**Pressure required for a given mean nearest-neighbour distance of Sr2MgTeO6 (P4/mmm)**

At which pressure does the mean nearest-neighbour distance of Sr2MgTeO6 (P4/mmm) come to 2.0413 Å, within 0.0010 Å? Calculations with r2SCAN, performed in VASP, are used to answer this. Calculations are available only at the following settings: 0, 2, 4 and 6 GPa.

An initial run is made at 0 GPa and gives 2.0567 Å. The value so far is too high. Since pressure usually brings the atoms closer together, the next run uses 4 GPa, which gives 2.0415 Å. This is within the tolerance of the target, and the search ends.